This search determines the biaxial strain in the (0001) plane that brings the volume per atom of AlN (wurtzite) to 10.28 Å³, within 0.03 Å³. Calculations use PBEsol and are performed in VASP. Runs are available only at the following settings: -1.2, 0, +1.2 and +2.4 %.

First run: setting +2.4 %, result 10.80 Å³.

Because stretching a crystal usually gives it more volume, and the value obtained so far is too high, the search moves to 0 %. This run gives 10.46 Å³.

From a linear estimate the target lies at about -1.3 %. At -1.2 %, the nearest available setting, the value is 10.28 Å³.

This meets the target within the tolerance, which concludes the search.